Among 9 crystals that contain mercury, a crystal is sought whose band gap is 0.80 eV ± 0.03 eV. Candidates are calculated one by one with LDA in VASP. For each candidate, the formation energy is available from earlier calculations. The values are these:

```
candidate	formation energy (eV/atom)
HgSb3 (Cu3Au type)	0.2283
CdHg2S3 (C222)	-0.3871
Mg2HgSeS2 (Cm)	-1.0124
CsHgSbSe3 (Cmc2_1)	-0.5414
Mg2CdHg2S5 (I-4m2)	-0.8347
ZnHg3Pt3Sn (Pmm2)	-0.0713
HgCN2 (R-3m)	0.3515
Hg2SnTeSe2 (I4/mmm)	-0.1614
Cd5HgTe6 (P3m1)	-0.3194
```

For crystals that contain mercury, earlier results indicate that the band gap is mostly smaller where the formation energy is higher. The search uses this as a guide.

The first run, on Mg2HgSeS2, yields 1.51 eV.

Since the value lies above the target, CdHg2S3 is chosen for its higher formation energy of -0.3871 eV/atom. It yields 0.00 eV.

A linear estimate gives about -0.7184 eV/atom for the formation energy required. Among the candidates not yet calculated, Mg2CdHg2S5 is closest at -0.8347 eV/atom. Its result is 0.84 eV.

The value is above the target, which calls for a higher formation energy. CsHgSbSe3, at -0.5414 eV/atom, gives 0.81 eV.

The tolerance is met, and this crystal is the one looked for. The search took four runs.